At which pressure does Y2PF3 (Cmmm) have an effective hole mass of 1.84 mₑ? Tolerance 0.02 mₑ. Runs use PBEsol in SIESTA. The available settings are 0, 2, 4 and 6 GPa. Nothing in between can be run.

Started at 0 GPa. Result: 1.96 mₑ.
The value from the first run was too high. That run was already at an end of the available settings. So the search moves to the one side left. Next is 2 GPa, with 1.84 mₑ.
The result is within the tolerance. The search is finished after two runs.